Finding a wanted band gap among crystals of space group P3m1 that contain selenium

Target: a band gap of 1.75 eV, within 0.05 eV. The candidates are 12 crystals of space group P3m1 that contain selenium. Their band gap is calculated one by one with HSE06@PBE in GPAW 26.7.0. Before these calculations, the structures had been relaxed with PBEsol.

Known values of the mean atomic mass for the candidates are these.

```
candidate,mean atomic mass (u)
BeCd2Te2Se,94.67
Zn3Cd2HgSe6,91.28
Zn3CdSeS3,60.46
Be3HgSe2S2,56.21
Zn5CdTe5Se,96.36
Zn3Cd3SeS5,64.39
CaZnCdSe3,75.80
Mg2Cd4SeS5,61.46
Mg3Te2Se,67.85
ZnPbTeSe,119.79
Mg6TeSe4S,51.78
Mg2Cd2TeSe3,79.74
```

Among crystals of space group P3m1 that contain selenium, a higher mean atomic mass mostly goes with a smaller band gap. Earlier results show this. The choice of candidate follows from it.

The opening candidate is BeCd2Te2Se, with a result of 1.31 eV.

The result is below the target. So a crystal with a lower mean atomic mass comes next: Mg2Cd2TeSe3, at 79.74 u. It yields 1.75 eV.

Mg2Cd2TeSe3 gives 1.75 eV. That meets the target of 1.75 eV. The search took two runs.